# Mean nearest-neighbour distance across a set of crystals that contain copper

The aim is to find, among 12 crystals that contain copper, one with a mean nearest-neighbour distance of 2.10 Å within 0.02 Å. Candidates are calculated one after the other with PET-MAD-S 1.6 in UPET. The table below gives the known mean atomic mass of every candidate.

| candidate | mean atomic mass (u) |
|---|---|
| Sc4Cu3Au (Im-3m) | 71 |
| MgCu2GeTe4 (I-4) | 92 |
| CaZn4Cu (Cmmm) | 61 |
| CuPt (CsCl type) | 129 |
| Zr2Cu (I4/mmm) | 82 |
| Cs2CuBiI6 (P4/mmm) | 130 |
| Cu3Ir (Cmmm) | 96 |
| Cu3SbS4 (I-42m) | 55 |
| CuAgPdSn (F-43m) | 99 |
| YTaCu2Si4 (P4mm) | 64 |
| SrLaCuO4 (I4mm) | 51 |
| NaCuB2Te4 (I422) | 77 |

For crystals that contain copper, earlier results indicate that the mean nearest-neighbour distance is mostly larger where the mean atomic mass is higher. The choice of candidates follows this.

We start with CuAgPdSn, which gives 2.76 Å. Above the target, the search moves to a lower mean atomic mass and takes SrLaCuO4 (51 u). This gives 2.10 Å. The crystal matches the target value 2.10 Å within the tolerance, which ends the search.